For MoS2 (R3m), the aim is to locate the share of Mo replaced by W at which the lattice parameter c equals 18.0774 Å within 0.0100 Å. The runs below were done with PBE+D3(BJ) in VASP. For this question the available runs cover 0, 33.3, 66.7 and 100 % only.

Starting at 66.7 %, the calculation gives 18.0486 Å.
Since the result is too low and one run cannot indicate the direction, 100 % is tried next, with the result 18.1026 Å.
The search ends without a setting inside the tolerance. The target of 18.0774 Å lies between the results for 66.7 % and 100 %, which are neighbours among the available settings, but both miss it. The closest is 100 %, with 18.1026 Å. Interpolating linearly between them places the target at roughly 84 %.